The goal is a crystal with an effective electron mass of 0.616 mₑ. A deviation of up to 0.030 mₑ is accepted. There are 14 crystals that contain tin to choose from. We calculate them one by one with PBEsol in GPAW. Earlier calculations give the band gap of each candidate. The table lists these values.

```
candidate          band gap (eV)
SnSiO4 (C2/c)              2.607
Na2MgSnSe3S (Cm)           0.958
GeSnPb2S6 (Amm2)           1.149
SrAlSnH (P3m1)             0.627
Ba3Ti2SnO9 (Pmm2)          2.291
CsRbSnCl6 (F-43m)          2.524
ZrHf2SnO8 (I-42m)          3.711
SrSnF4 (R-3m)              3.397
Si5SnC6 (C2)               1.302
Mg2ZrSnO6 (Fm-3m)          0.948
CaSn2PbO6 (P4mm)           1.351
GeSnS2 (Pm)                0.316
HfSi3GeSnN8 (Pm)           1.817
Mg2SiSnN4 (I-4)            2.107
```

The choice follows a trend seen in earlier results for crystals that contain tin. Those with a larger band gap mostly have a larger effective electron mass.

First comes CaSn2PbO6. Its result is 0.258 mₑ. The result is too low. We turn to a larger band gap and choose CsRbSnCl6 (2.524 eV). It yields 0.513 mₑ. A straight line through the last two results puts the target at a band gap of about 2.998 eV. Of the crystals left, SnSiO4 comes nearest, with 2.607 eV. It gives 0.503 mₑ. For SnSiO4, the value moved away from the target, contrary to the rule of thumb. The band gap alone does not decide the result. We continue. Since the result is too low, SrSnF4 comes next. Its band gap of 3.397 eV is larger. The calculation gives 0.609 mₑ. This crystal meets the target of 0.616 mₑ. No more candidates need testing.